## Screening crystals of three elements by minimum direct gap

The task is to find, among 12 crystals of three elements, one with a minimum direct gap of 2.52 eV ± 0.10 eV. Candidates are calculated one by one with B3LYP in VASP. Before these calculations, all crystal structures had been relaxed with PBE+D3(BJ). Known beforehand is the mean atomic mass of every candidate:

| candidate | structure | mean atomic mass (u) |
|---|---|---|
| MgGeO3 | P4mm | 28.99 |
| MgZrO3 | P4mm | 32.71 |
| Sn2SeS3 | P3m1 | 68.76 |
| W3MoS8 | P-6m2 | 75.33 |
| Sn3Se2S4 | P-3m1 | 71.37 |
| MgTiO3 | P4mm | 24.03 |
| In4Se3S | P3m1 | 91.03 |
| Bi6TeSe5 | P3m1 | 148.03 |
| Hf3Se2S4 | P3m1 | 91.29 |
| CuSbSe2 | Pnma | 85.81 |
| Zr2SeS3 | P3m1 | 59.60 |
| Sb4Se3S3 | P2/m | 82.01 |

In crystals of three elements, mean atomic mass and minimum direct gap mostly move in opposite directions, according to earlier results. So a higher mean atomic mass points to a smaller minimum direct gap. This guides the choice.

The first calculation, for Bi6TeSe5, gives 0.48 eV. The result lies below the target. Next is Hf3Se2S4, with a lower mean atomic mass of 91.29 u. It gives 2.52 eV. This crystal meets the target of 2.52 eV. The search stops here.